# On the share of Sr replaced by Ca required for a prescribed density of Sr2ZnWO6 (P2_1/c)

This study seeks the share of Sr replaced by Ca that brings the density of Sr2ZnWO6 (P2_1/c) to 6.34 g/cm³, within 0.04 g/cm³, by means of PET-OMAD-S calculations with UPET. The set of settings at which runs were possible comprises 0, 25, 50, 75 and 100 % and no others.

The search starts at 50 % and returns 6.54 g/cm³. The result exceeds the target. As the direction of the dependence is not yet known, a further run at 100 % is performed, yielding 6.11 g/cm³. From a linear estimate through the last two points, the target is expected near 73 %. We therefore run at 75 %, the closest available setting, and obtain 6.33 g/cm³. This value lies within the tolerance, and the search therefore ends after three runs.

A summary of all runs, arranged in the order in which they were made, is provided below.

```
share replaced (%)  density (g/cm³)
50                             6.54
100                            6.11
75                             6.33
```